### Target band gap for ScAgO2 (P6_3/mmc): a search over biaxial strain in the (0001) plane

At which biaxial strain in the (0001) plane does the band gap of ScAgO2 (P6_3/mmc) come to 2.165 eV, within 0.007 eV? Calculations with PBEsol, run in FLEUR MaX-R8.1, are used to settle this. Calculations are limited to a fixed set of settings, namely -1, -0.5, 0, +0.5 and +1 %.

A first calculation at +0.5 % yields 2.234 eV. As the result is too high and the direction of change is not yet known, the workflow tries -0.5 % next and obtains 2.166 eV. Since the result falls inside the tolerance, the search is complete after two runs.